The aim is to find which of 11 crystals that contain nickel has a maximum atomic spin moment of 0.8 μB, to within 0.1 μB. The maximum atomic spin moment is calculated for one candidate at a time with PW91 in SIESTA 5.4.2. The density of states near the Fermi level of each candidate, known from earlier calculations, is listed below.

```
candidate       structure  DOS within 0.2 eV of the Fermi level (states/eV per atom)
MnNi3          Cu3Au type                                                       0.92
LaNi5              P6/mmm                                                       0.97
MnNiSb       half-Heusler                                                       0.27
CrFeNiCu             P4mm                                                       1.09
MnCoNi5Pd            Pmm2                                                       1.22
Ni3Pd                Cmmm                                                       1.67
FeNi            CsCl type                                                       1.57
NiPd                 R-3m                                                       1.62
Fe2Ni              I4/mmm                                                       0.80
FeCoNiPt             Pmmm                                                       0.74
Fe2Co2NiPd3          P2/m                                                       0.90
```

Among crystals that contain nickel, a higher density of states near the Fermi level has mostly gone with a smaller maximum atomic spin moment in earlier results. The search uses this to pick the next candidate.

Starting with Fe2Co2NiPd3, the result is 3.1 μB. As the result is too high, the search moves to a higher density of states near the Fermi level, choosing Ni3Pd (1.67 states/eV per atom). This gives 0.7 μB. This is the crystal that matches 0.8 μB, so the search finishes here.